## Finding the biaxial strain in the (001) plane that gives SnO (Pmn2_1) a chosen volume per atom

Using r2SCAN+rVV10 in the unnamed code, I searched for the biaxial strain in the (001) plane at which SnO (Pmn2_1) has a volume per atom of 18.908 Å³, with a tolerance of 0.020 Å³. The calculations were limited to the settings -2, -1, 0, +1 and +2 %. Any answer therefore refers to one of these values rather than to a point in between.

I started at 0 %, which gives 19.020 Å³.

It is known that stretching a crystal usually gives it more volume. As the result up to this point was too high, this pointed towards -2 %, which gave 18.896 Å³.

As this falls within the tolerance, no further runs were needed.